Search among 11 crystals that contain palladium for one with a maximum atomic spin moment of 1.94 μB, with a tolerance of 0.05 μB. The maximum atomic spin moment of each candidate is calculated in turn, with PBEsol in GPAW. Relaxation of the structures was done separately, with PBE, ahead of these runs. From earlier runs, the density of states near the Fermi level of each candidate is as follows.

```
candidate          DOS within 0.2 eV of the Fermi level (states/eV per atom)
Co2Pd (CdI2 type)                                                        0.9
Fe2PdPt (P4/mmm)                                                         0.7
CoNiPdPt (P4mm)                                                          1.2
Fe2PdRu (P4/mmm)                                                         1.1
FePd (R-3m)                                                              0.9
FeCoPd2 (I-4m2)                                                          1.1
FeNiPdPt (Pmmm)                                                          0.8
CoPd2Pt (Cm)                                                             1.1
NiPd (NiAs type)                                                         1.8
Fe5Pd (P-3m1)                                                            1.1
CoNiPd2 (Cmmm)                                                           1.5
```

Earlier results for crystals that contain palladium show that those with a higher density of states near the Fermi level mostly have a smaller maximum atomic spin moment. This guides the choice among the candidates.

A first calculation on FePd returns 2.89 μB. Above target, so the next pick is CoNiPdPt, whose density of states near the Fermi level, 1.2 states/eV per atom, is higher. Result: 1.96 μB. That matches the target within tolerance, and the search ends with this crystal.